## How a crystal with a target elastic constant C13 is picked out from crystals that contain lanthanum

The task is to find which of 9 crystals that contain lanthanum has an elastic constant C13 of 43.60 GPa, within 3.00 GPa. For this, the elastic constant C13 of one candidate after another is calculated with SevenNet-l3i5, using SevenNet. For each candidate, the formation energy has been calculated before. The values are as follows.

| candidate | structure | formation energy (eV/atom) |
|---|---|---|
| NaLaTi2O6 | P4/mmm | -3.04 |
| NaLaHf2O6 | P4/mmm | -3.26 |
| NaLaZr2O6 | P4/mmm | -3.09 |
| La2In8Co | P4/mmm | -0.38 |
| La2ScAlO6 | P4/mmm | -3.31 |
| La2MgSiO6 | R-3 | -3.13 |
| La2YAl3O9 | P-3m1 | -3.27 |
| LaAl2Ga2 | P-3m1 | -0.38 |
| LaCeTa2SeS | P4mm | -0.71 |

Among crystals that contain lanthanum, a higher formation energy has mostly been found together with a lower elastic constant C13 in earlier results. The search is guided by this rule. To begin with, the elastic constant C13 of NaLaZr2O6 is calculated. It is 100.57 GPa. The value is too high. The next candidate is therefore La2In8Co, whose formation energy of -0.38 eV/atom is higher, and 44.10 GPa is found for it. With 44.10 GPa, the result for La2In8Co lies within the tolerance, so the search is finished.